Using SevenNet-0 in SevenNet, I calculate the maximum zone-centre phonon frequency without LO shift of one candidate at a time until one of 9 crystals of space group P-6m2 reaches 247 cm⁻¹, within 20 cm⁻¹. From earlier calculations I already know the volume per atom of each candidate:

| candidate | volume per atom (Å³) |
|---|---|
| AlGaIn2S6 | 21.56 |
| Ti4TeO3 | 12.51 |
| Hf4AlGaC2 | 16.78 |
| TaNb3N4 | 10.89 |
| MnMoCN | 9.64 |
| AlGaIn2Se6 | 25.43 |
| AlGaIn2O6 | 11.62 |
| NiCu2Te3 | 24.79 |
| Na6BiSb | 30.92 |

Among crystals of space group P-6m2, a larger volume per atom mostly goes with a lower maximum zone-centre phonon frequency without LO shift, as earlier results show. This tells me which candidate to try.

First I calculate Hf4AlGaC2, which gives 533 cm⁻¹.

Since the value is too high, I choose a crystal with a larger volume per atom, namely Na6BiSb at 30.92 Å³. Its result is 153 cm⁻¹.

If I draw a straight line through the last two results, the target falls at a volume per atom of about 27.42 Å³. The closest remaining candidate is AlGaIn2Se6, at 25.43 Å³, and it yields 323 cm⁻¹.

Here the search comes to an end with no crystal found. Everything I have computed, read together with the rule I followed, points to a volume per atom between 25.43 Å³ and 30.92 Å³. None of the candidates I have left untried lies there. The closest value came from AlGaIn2Se6, with 323 cm⁻¹.